Finding the pressure that gives Cu3Ag3Sn2 (P4mm) the lattice parameter c we want

We now use UPET and PET-OMat-S to find out at what pressure the lattice parameter c of Cu3Ag3Sn2 (P4mm) comes to 12.05 Å, allowing a tolerance of 0.02 Å. Each calculation has to use one of the settings listed here: 0, 2.5, 5 and 10 GPa.

Our first calculation is at 0 GPa. The result is 12.13 Å. At the moment the value is too high. It helps to recall that pressure usually shortens the lattice parameters. Following this, we choose 5 GPa, and the result is 11.95 Å. Using a linear estimate based on the last two runs, the target should lie at about 2.2 GPa. We try 2.5 GPa, the nearest available setting, which gives 12.04 Å. The result is close enough to the target value of 12.05 Å, so no further runs are needed.

The table below lists every run described above, in the order in which they were carried out.

| pressure (GPa) | c (Å) |
|---|---|
| 0 | 12.13 |
| 5 | 11.95 |
| 2.5 | 12.04 |